Among 14 crystals that contain gallium, the search is for one with a band gap of 4.0 eV within 0.1 eV, using PBE calculations in SIESTA, one candidate at a time. Relaxation of the crystal structures had been done beforehand with PBEsol. Already known for all candidates, the mean atomic mass is listed below.

| candidate | mean atomic mass (u) |
|---|---|
| ScAl2GaN4 (P4mm) | 28.08 |
| YSc2GaN4 (Imm2) | 38.07 |
| Zn3AlGaO6 (R3m) | 35.35 |
| LiGaS2 (P2_1) | 35.20 |
| Ga3InO6 (Cm) | 42.00 |
| Ga4As3P (Amm2) | 66.83 |
| LiGaO2 (R-3m) | 27.17 |
| Al2Ga (I4/mmm) | 41.23 |
| ScAl4Ga2InO12 (P1) | 29.96 |
| AlGaMo6 (Pm-3) | 84.05 |
| GaPt7 (Fm-3m) | 179.41 |
| Hf3Ga2PC4 (R3m) | 75.39 |
| YGa7N8 (Cmmm) | 43.06 |
| YAlGa2N4 (Pm) | 38.92 |

Guiding the choice is a trend seen in earlier results for crystals that contain gallium, where a higher mean atomic mass mostly goes with a smaller band gap. For LiGaS2, the first candidate, the band gap comes out as 2.5 eV. Too low. Next comes LiGaO2, whose mean atomic mass is lower, at 27.17 u, and its result is 4.0 eV. Thus the crystal being looked for is found after two runs.